Looking through point defects in crystals that contain selenium for a crystal of the right maximum gap near the Fermi level

We want to find, among 10 point defects in crystals that contain selenium, one with a maximum gap near the Fermi level of 1.66 eV (within 0.05 eV). Each candidate is calculated in turn using PBE in Quantum ESPRESSO.

The table below lists the change in volume per atom of each candidate, as known from earlier calculations.

```
candidate  crystal structure                                                               defect  change in volume (%)
Zn8SeS7                   Pm                                                             12.5% Al                 2.189
Cd4TeSe3                P3m1  P-doped, +2.4% biaxial strain in the (0001) plane, cell of 32 atoms                −0.174
RbKPt4Se6                R3m                                           Pd-doped, cell of 24 atoms                −0.040
Pb3TeSe2                C2/m                                            I-doped, cell of 30 atoms                 1.937
Zn3HgSeS3               P3m1                                           Li-doped, cell of 32 atoms                −2.724
ZnCdTeSe                P3m1                                            P-doped, cell of 36 atoms                −2.324
Zn2SeS                  P3m1                                                               25% Li                 0.666
Zn2CdSeS2                 Cm                                                                25% P                −0.055
LaSeBr                  Pnma                                                                25% S                 0.062
Zn6SeS5                 P3m1                                           Cd-doped, cell of 36 atoms                 1.504
```

To choose the next candidate, it helps that for point defects in crystals that contain selenium a larger change in volume per atom has mostly gone with a larger maximum gap near the Fermi level in earlier results. For the first calculation I took P-doped ZnCdTeSe. The result is 0.20 eV. That falls short, so the next candidate is I-doped Pb3TeSe2, with a larger change in volume per atom of 1.937 %. Its result is 0.51 eV. Too low, so the next choice is Zn8SeS7 with 12.5% Al, whose change in volume per atom is larger at 2.189 %. The result is 1.65 eV. With this result the crystal counts as a match for 1.66 eV, and no further candidates need to be checked.